Finding a match for a specified transverse speed of sound among crystals of space group P3m1 that contain nitrogen

The goal was to identify which of 8 crystals of space group P3m1 that contain nitrogen has a transverse speed of sound of 4.119 km/s to within 0.060 km/s. For this purpose, the transverse speed of sound was calculated with PBEsol in VASP 6.6.1, one candidate after another. The table below lists the volume per atom of each candidate, as known from earlier calculations.

```
candidate  volume per atom (Å³)
TaNb2CN2                 10.835
In3SbPN                  24.446
Ga2PN                    15.517
NbGaN2                   12.341
TaNbN                    13.316
TiTaN                    12.604
Ti3AlN4                  11.552
V2WCN2                    9.121
```

Earlier results for crystals of space group P3m1 that contain nitrogen link a larger volume per atom to a lower transverse speed of sound in most cases, and this tendency served as a guide in choosing among them. The initial calculation, for Ti3AlN4, gives 3.784 km/s. The value falls short of the target, and we therefore selected V2WCN2, whose volume per atom of 9.121 Å³ is smaller. Its calculation gives 5.194 km/s. A straight line through the last two results puts the target at a volume per atom of about 10.974 Å³. Of those left, TaNb2CN2 comes nearest (10.835 Å³), and it gives 4.481 km/s. With the aim of reaching 4.119 km/s, the search was guided by a rule that, together with the values computed so far, narrows the volume per atom of the wanted crystal to between 10.835 Å³ and 11.552 Å³. Since no candidate left untried has a volume per atom in this window, the search stops at this point. In three runs, the nearest value was 3.784 km/s, found for Ti3AlN4.